Here the strain along [001] under uniaxial stress is varied until the density of PbS (rock salt) lies within 0.010 g/cm³ of 7.652 g/cm³. Every run uses PBEsol and the program ABINIT. The calculations can be carried out only at the following settings: -1.2, 0, +1.2 and +2.4 %.

The first run, at 0 %, gives 7.723 g/cm³. As the current value is too high and stretching a crystal usually lowers its density, the search moves to +1.2 %. This gives 7.649 g/cm³. That result is close enough to the target of 7.652 g/cm³, and the search ends after two runs. If we interpolate between the calculated points, exactly 7.652 g/cm³ corresponds to about +1.15 %.